The task is to find, among 14 crystals that contain strontium, one with a Young's modulus of 51.64 GPa within 8.00 GPa. The Young's modulus is calculated with SevenNet-l3i5 in SevenNet 0.13.0, candidate by candidate. For each candidate, the formation energy from earlier calculations is listed below.

```
candidate,structure,formation energy (eV/atom)
SrPbSb4O12,P-31m,-1.679
BaSrHf2O6,Cmmm,-3.374
SrZrAg2Te4,Cmm2,-0.735
Sr2ZrTiO6,P4/mmm,-3.146
SrZrNi4P4,C2/m,-0.838
Sr2TaRuO6,C2/m,-2.468
Sr4InAuN2,Amm2,-0.584
SrIr2PbO6,Pmn2_1,-1.164
SrMgHfTiO6,Pmm2,-3.031
Sr2Cu2SeSF2,P4mm,-2.071
Sr4ZrO6,R-3c,-2.898
SrZnO2,R-3m,-2.004
BaSrNb2O6,P4/mmm,-2.764
SrHf2CdO6,Fm-3m,-2.828
```

Among crystals that contain strontium, a higher formation energy has mostly gone with a lower Young's modulus in earlier results, and the choice follows this.

BaSrNb2O6 comes first and gives 190.47 GPa.

Since the value is too high, we pick SrZrNi4P4, whose formation energy is higher at -0.838 eV/atom. The result is 127.62 GPa.

Too high. We move to a higher formation energy and take Sr4InAuN2 (-0.584 eV/atom), which gives 49.46 GPa.

This is the crystal that was looked for, and the search ends.